# Choosing the share of Ta replaced by Bi at which Ta2O5 (Cmmm) attains a required lattice parameter a

At which share of Ta replaced by Bi does the lattice parameter a of Ta2O5 (Cmmm) reach 3.859 Å, to within 0.003 Å? Calculations with r2SCAN+SOC in the unnamed plane-wave code are used to find out. Only the settings 0, 8.33, 12.5 and 25 % are available for calculation.

A first calculation at 0 % yields 3.836 Å.

With the first run already at an end of the range and its value too low, there was just one direction left to go. Moving that way to 8.33 % gave 3.852 Å.

The last two points, joined by a straight line, reach the target at about 12.0 %. The closest available setting, 12.5 %, gives 3.861 Å.

This meets the target. The setting sought is 12.5 %, where the value is 3.861 Å, and three runs were needed to find it.